## Setting the uniaxial stress of Al2CdTe4 (I-4) with the strain along [100] under uniaxial stress: a worked example

Which strain along [100] under uniaxial stress gives Al2CdTe4 (I-4) a uniaxial stress of 0.52 GPa? We accept any result within 0.05 GPa. To find out, we run MACE-MPA-0 calculations in MACE 0.3.16. Only the following settings can be chosen for a run: -2, -1, +1 and +2 %.

First we try +1 %. We obtain 0.27 GPa.

The current value is too low. Here the physics helps, since more stretching needs more tensile stress. The next setting is therefore +2 %. It gives 0.54 GPa.

We have hit the target within the tolerance. The search is over.